The question is which biaxial strain in its plane brings the maximum zone-centre phonon frequency without LO shift of VSeS (single layer) to 408 cm⁻¹, within 1 cm⁻¹. Each run uses PBE in GPAW 26.7.0. Available settings for runs: -1, -0.5, 0, +0.5 and +1 %, and none in between.

At +0.5 %, the result is 401 cm⁻¹.

Too low so far. With a single run the direction is unknown, so -0.5 % is tried next: 408 cm⁻¹.

That meets the target of 408 cm⁻¹ within tolerance. The search stops here, after two runs.